The pressure at which the band gap of H4CSN2 (Pnma) reaches 2.84 eV within 0.02 eV is sought. It is determined by rVV10 calculations with the unnamed code. Calculations can be carried out only at 0, 2, 4, 6 and 8 GPa.

A first run is made at 2 GPa, giving 2.98 eV. Too high. A second run at 0 GPa is needed to establish the direction and gives 3.13 eV. A straight line through the last two runs reaches the target at about 3.9 GPa. The nearest available setting is 4 GPa, which gives 2.85 eV. Since the target is reached within the tolerance, the search is complete.